This entry searches 11 films that contain platinum for one with a density of states near the Fermi level of 0.75 states/eV per atom, within 0.03 states/eV per atom. Each candidate is calculated in turn with r2SCAN in VASP.

For each candidate, the mean nearest-neighbour distance is known from earlier calculations:

```
candidate       crystal structure                     film  mean nearest-neighbour distance (Å)
Au2Pt4Mo3(001)                  –  12 Å, Au at the surface                                 2.73
CdPt3(111)             Cu3Au type                    4.6 Å                                 2.75
YGaPt(10-10)                P-62m                    6.3 Å                                 2.70
ZnCdPt2(110)               P4/mmm                    8.2 Å                                 2.66
LiSc2Pt(110)              Heusler                    6.9 Å                                 2.80
Pt2Mo(001)                   Immm                    8.3 Å                                 2.70
NiPtSi2(010)               Pmc2_1                   11.6 Å                                 2.31
Cu3Pt(311)             Cu3Au type                    6.6 Å                                 2.51
LiLu2Pt(110)              Heusler                    9.6 Å                                 2.90
Al3NiPtRh(110)               P4mm                    6.2 Å                                 2.51
Cu2Pt(010)                 P2_1/m                    4.1 Å                                 2.52
```

For films that contain platinum, earlier results point to a simple pattern: the mean nearest-neighbour distance and the density of states near the Fermi level tend to rise together. A larger mean nearest-neighbour distance mostly means a higher density of states near the Fermi level, and the choice follows from that. A first calculation for NiPtSi2(010) yields a density of states near the Fermi level of 0.48 states/eV per atom. Since the result is below the target, a crystal with a larger mean nearest-neighbour distance comes next. Al3NiPtRh(110), at 2.51 Å, gives 0.45 states/eV per atom. Against the rule of thumb, Al3NiPtRh(110) ends up further from the target. Clearly the mean nearest-neighbour distance is not the only thing that matters here, so the search continues. To bring the value up, a crystal with a larger mean nearest-neighbour distance is needed. YGaPt(10-10), with a mean nearest-neighbour distance of 2.70 Å, gives 0.73 states/eV per atom. This is the crystal that was being looked for, so the search ends here.